Selecting among crystals of space group P4/mmm by density

Calculations with EAM in LAMMPS 22 Jul 2025 are used to search 11 crystals of space group P4/mmm for one with a density of 8.8 g/cm³, within 0.3 g/cm³. Only one candidate is calculated at a time. Below, each candidate is listed together with its known mean atomic mass.

\begin{tabular}{lr}
\hline
candidate & mean atomic mass (u) \\
\hline
FeCoPt2 & 126.2 \\
TiTa4Mo5 & 125.1 \\
Fe4Co3Pd & 63.3 \\
FeCoPd2 & 81.9 \\
FeCoNi2 & 58.0 \\
FeCoNiPt & 92.1 \\
AlCu3 & 54.4 \\
TaMo3 & 117.2 \\
FeNi2Pt3 & 126.4 \\
Fe3Co2 & 57.1 \\
Co6WMo & 79.2 \\
\hline
\end{tabular}

Among crystals of space group P4/mmm, a higher mean atomic mass has mostly been found to go with a higher density. The choice of candidates is guided accordingly. The first candidate is TaMo3, and its density is found to be 12.1 g/cm³. A value above the target calls for a crystal with a lower mean atomic mass. The choice falls on FeCoPd2 (81.9 u), which yields 10.3 g/cm³. Since the result exceeds the target, the next candidate should have a lower mean atomic mass. Fe4Co3Pd is chosen (63.3 u), and 8.9 g/cm³ is obtained. This crystal meets the target within the tolerance, and no further candidates are examined after three runs.